Which of 13 crystals that contain selenium has a longitudinal speed of sound of 2.830 km/s, within 0.060 km/s? We calculate the longitudinal speed of sound of one candidate at a time with PBE in GPAW 26.7.0. The following table collects the volume per atom of each candidate, as known from earlier calculations.

| candidate | structure | volume per atom (Å³) |
|---|---|---|
| CaPb3Se4 | Pm-3m | 29.174 |
| GePbSe2 | P4/mmm | 26.622 |
| Na3AsSe4 | P-42_1c | 25.772 |
| Zn3TeSeS | P3m1 | 24.214 |
| SrAgHSe | P4/nmm | 20.234 |
| SnPbSe2 | R-3m | 28.791 |
| Mg2TeSe | P-6m2 | 23.795 |
| In2CdTe2Se2 | C2 | 33.584 |
| NaLi2Ga3Se3S3 | P31m | 19.215 |
| HgAl2Se4 | spinel | 23.777 |
| Ge2SnTeSe2 | P3m1 | 26.579 |
| AlGaSe3 | Cc | 26.173 |
| Ge3PbSe4 | Pm-3m | 24.658 |

Earlier results for crystals that contain selenium show that those with a larger volume per atom mostly have a lower longitudinal speed of sound. This trend guides the choice of candidates. The first candidate is AlGaSe3, and its longitudinal speed of sound comes out at 3.555 km/s. To bring the value down, we try In2CdTe2Se2, with a volume per atom of 33.584 Å³, which is larger. It returns 2.774 km/s. With that, the search finds its crystal and ends.